Target for this series: a volume per atom of 13.170 Å³ for Al2Co (P-3m1), within 0.040 Å³, by adjusting the pressure. Calculations are done with PBEsol in GPAW. No settings other than 0, 2, 4 and 8 GPa could be computed in this series.

At 0 GPa, the result was 13.378 Å³. Given that pressure lowers the volume per atom, a value that is too high indicates on which side the next setting should lie. Accordingly, 4 GPa was chosen and gave 12.983 Å³. A linear estimate from the last two results places the target near 2.1 GPa. The run at 2 GPa, the closest setting available, gave 13.172 Å³. This result falls within the accepted tolerance around the target of 13.170 Å³. No further setting was tested.